Among 12 crystals that contain fluorine, we look for one whose minimum direct gap equals 2.5 eV within 0.2 eV. GPAW calculates the minimum direct gap at the PBE level for one candidate at a time. A prior PBEsol relaxation fixes the structures used here.

The table below lists the known mean atomic mass of each candidate.

```
candidate	mean atomic mass (u)
K2GaAgF6 (Fm-3m)	36.98
BaLiTeF (P4/nmm)	72.72
Li2ZrF6 (P-31m)	24.34
TlSnF3 (cubic perovskite)	76.02
AlF3 (ReO3 type)	20.99
CsRbInAgF6 (F-43m)	55.51
Ag2ClF (P4/mmm)	67.55
NaLi2F3 (P2/m)	15.64
Rb4VGaF12 (P-3m1)	38.36
CsBrF6 (R-3)	40.85
RbBe2BO3F2 (R32)	22.26
RbSO2F (P2_1/m)	33.70
```

The choice draws on earlier results for crystals that contain fluorine: where the mean atomic mass is higher, the minimum direct gap is mostly smaller. Starting with TlSnF3, we obtain 1.6 eV. Below target. Next comes Ag2ClF, with a lower mean atomic mass (67.55 u), and the result is 2.3 eV. The result lies within the tolerance, so this is the crystal we look for, found after two runs.